# Search over biaxial strain in the (001) plane for a given density of HfNiSi2 (Pmn2_1)

The aim is to find the biaxial strain in the (001) plane at which the density of HfNiSi2 (Pmn2_1) reaches 8.730 g/cm³, within 0.008 g/cm³. This is determined from PBEsol calculations in VASP. Only the following settings can be computed: 0, +0.5, +1 and +1.5 %.

Starting at 0 %, the result is 8.832 g/cm³. The last result is too high. Given that stretching a crystal usually lowers its density, the search moves to +0.5 %. This setting yields 8.780 g/cm³. The last two runs define a straight line that meets the target at about +0.98 %. Running at the nearest available setting, +1 %, gives 8.726 g/cm³. The result lies close enough to the target of 8.730 g/cm³, so no further run is needed.